Screening films that contain carbon by minimum direct gap

We search 14 films that contain carbon for a minimum direct gap of 0.50 eV, within 0.10 eV, calculating one candidate at a time with r2SCAN in the unnamed plane-wave code. Earlier calculations tell us the mean nearest-neighbour distance of all the candidates. Let us write them down.

<table>
<tr><th>candidate</th><th>crystal structure</th><th>film</th><th>mean nearest-neighbour distance (Å)</th></tr>
<tr><td>Ag2CO3(001)</td><td>P2_1/m</td><td>4.9 Å</td><td>1.55</td></tr>
<tr><td>Hf2CN4(11-20)</td><td>P-3m1</td><td>8.8 Å</td><td>1.70</td></tr>
<tr><td>SiC(100)</td><td>C2/m</td><td>10.0 Å</td><td>1.72</td></tr>
<tr><td>K2PtC2(11-20)</td><td>P-3m1</td><td>5.2 Å</td><td>2.01</td></tr>
<tr><td>MgCN2(11-20)</td><td>P6_3/mmc</td><td>4.9 Å</td><td>1.43</td></tr>
<tr><td>TaC(110)</td><td>zinc blende</td><td>6.8 Å</td><td>2.02</td></tr>
<tr><td>Si2GeSnC2(100)</td><td>I-4m2</td><td>3.5 Å</td><td>1.95</td></tr>
<tr><td>KSrCO3F(11-20)</td><td>P-6m2</td><td>13.1 Å</td><td>1.82</td></tr>
<tr><td>Si2GeC(11-20)</td><td>P3m1</td><td>8.5 Å</td><td>2.00</td></tr>
<tr><td>In2CS(11-20)</td><td>R3m</td><td>5.8 Å</td><td>2.24</td></tr>
<tr><td>Al4SiC2(11-20)</td><td>–</td><td>7 Å, Si at the surface</td><td>2.03</td></tr>
<tr><td>Al2CS(11-20)</td><td>R3m</td><td>6.9 Å</td><td>1.99</td></tr>
<tr><td>Mg2C(110)</td><td>antifluorite</td><td>11.5 Å</td><td>2.29</td></tr>
<tr><td>Ge2Sn3C(11-20)</td><td>P3m1</td><td>4.1 Å</td><td>2.35</td></tr>
</table>

If we look at earlier results for films that contain carbon, a larger mean nearest-neighbour distance mostly comes with a smaller minimum direct gap. We choose the next candidate with that in mind.

1. We start with Ag2CO3(001), and its minimum direct gap comes out at 2.20 eV.
2. Since we're above the target, we try Si2GeSnC2(100), with its larger mean nearest-neighbour distance of 1.95 Å. It gives 0.48 eV.

So Si2GeSnC2(100) is our answer, with 0.48 eV. It takes two runs to get there.